Finding the pressure that gives NbVO5 (Cm) a desired density

Calculations with PBE in CP2K 2026.2 are used to determine the pressure at which NbVO5 (Cm) reaches a density of 4.03 g/cm³, allowing a deviation of 0.02 g/cm³. Calculations are available only at 0, 4, 8, 12 and 16 GPa, so the answer can be given only in terms of these settings.

The search begins at 0 GPa, where the calculation yields 3.87 g/cm³. It is established that pressure raises the density. As the value found up to this point is too low, the search continued at 4 GPa, where the calculation gave 4.04 g/cm³. This falls within the tolerance around the target of 4.03 g/cm³, so the search closes after two runs.